## Finding the biaxial strain in the (001) plane that gives Ba2TaAlO6 (P4/mmm) its target in-plane stress

This memo tracks a search: for Ba2TaAlO6 (P4/mmm), what biaxial strain in the (001) plane brings the in-plane stress to -7.239 GPa within 0.700 GPa? Each run uses PBEsol in VASP 6.6.1. For this study, runs are limited to -2, -1, +1 and +2 %, with nothing in between.

First up is -1 %, giving -3.651 GPa.

So far the result is too high. We know that more stretching needs more tensile stress, so that points to -2 % as the next setting. It gives -7.664 GPa.

Good enough: it is inside the tolerance band around -7.239 GPa, so no further runs are needed.